Solution: the pressure needed for a given lattice parameter a of LiCoO2 (R-3m)

Problem: find the pressure for which the lattice parameter a of LiCoO2 (R-3m) is 2.798 Å, within 0.003 Å. Method: calculations with PBE, carried out in GPAW. The available settings are 0, 5, 10 and 15 GPa, and no other values can be run.

A first run is made at 0 GPa, and it gives 2.858 Å. The value so far is too high. Since pressure usually shortens the lattice parameters, the next setting to try is 5 GPa, which gives 2.836 Å. The linear estimate from the last two runs is about 13.6 GPa. The closest setting we can use is 15 GPa, and there the result is 2.799 Å. This is within the tolerance of the target, so the search ends here.

The table below lists every run described above, in the order in which it was made.

```
pressure (GPa)  a (Å)
0               2.858
5               2.836
15              2.799
```